Effective electron mass screening of crystals that contain tin

Goal: pick, from 9 crystals that contain tin, a crystal with an effective electron mass of 0.42 mₑ within 0.02 mₑ. The effective electron mass comes from PBE runs in CP2K, one candidate at a time.

We already know the band gap of each candidate from earlier calculations, listed here.

```
candidate  structure  band gap (eV)
MgSc2SnO6      P-6m2           1.05
SnC7           P-43m           1.63
ZnAl2SnN4         Pm           0.84
ZrSi2SnO8         Cm           3.57
SiGeSnN4          Pm           1.64
Sn4SeS7          R3m           0.92
Hf3SnS8        I-42m           0.97
Sc2SiSnO7         Cm           3.83
ZrSnO4            Pc           2.74
```

Within crystals that contain tin, a larger band gap mostly means a larger effective electron mass, as earlier results show. This trend steers the selection.

We start with MgSc2SnO6, which gives 0.55 mₑ. Above target. Next comes ZnAl2SnN4, with a smaller band gap (0.84 eV), and the result is 0.17 mₑ. From the last two results, a linear estimate gives a band gap of about 0.98 eV. The closest candidate left is Hf3SnS8 (0.97 eV), which gives 0.61 mₑ. Too high. The next choice is Sn4SeS7, with a smaller band gap of 0.92 eV, and it returns 0.42 mₑ. That value meets the target, which identifies this crystal and ends the search.